### Tuning the mean nearest-neighbour distance of NbWTe4 (P-6m2) by biaxial strain in the (0001) plane

Using Quantum ESPRESSO with rev-vdW-DF2, I looked for the biaxial strain in the (0001) plane at which the mean nearest-neighbour distance of NbWTe4 (P-6m2) came to 2.7663 Å, allowing a deviation of 0.0007 Å. The set of settings open to calculation was -3, -2, -1 and 0 %, and nothing else.

I started at 0 %, which gave 2.7762 Å. With the result too high, I used the fact that stretching a crystal usually moves its atoms apart to pick the side of the next step. -1 % gave 2.7708 Å. A linear estimate from the previous two points gave about -1.8 %. I ran the nearest available setting, -2 %, which gave 2.7660 Å. That matched the target of 2.7663 Å within the tolerance, so I stopped.